Which of 8 crystals that contain silicon has a band gap of 0.529 eV, to within 0.030 eV? Each candidate is calculated in turn with PBEsol in PySCF. The geometries come from an earlier relaxation with PBE. Each candidate's mean atomic mass is available beforehand and is given in the table.

```
candidate  structure  mean atomic mass (u)
Si9C             I-4                 26.48
Si3N4         P6_3/m                 20.04
YbSi            Cmcm                100.57
Si9Sn            I-4                 37.15
Si9Ge            I-4                 32.54
Si5SnC6         P3m1                 27.60
Si5Ge2C           Pm                 37.21
Si9Pb            I-4                 46.00
```

For crystals that contain silicon, previous results suggest that the band gap is mostly smaller when the mean atomic mass is higher, and the candidates are chosen with this in mind.

First, Si3N4 is calculated: 4.043 eV.

Since this lies above the target, the next candidate is YbSi, with a higher mean atomic mass of 100.57 u. It gives 0.000 eV.

This is too low, so a crystal with a lower mean atomic mass is tried next: Si9Pb, whose mean atomic mass is 46.00 u. It gives 0.444 eV.

A straight line through the last two results puts the target at a mean atomic mass of about 35.55 u. Of the candidates left, Si9Sn comes nearest (37.15 u), and it gives 0.548 eV.

That matches the target of 0.529 eV, and the search stops after four runs.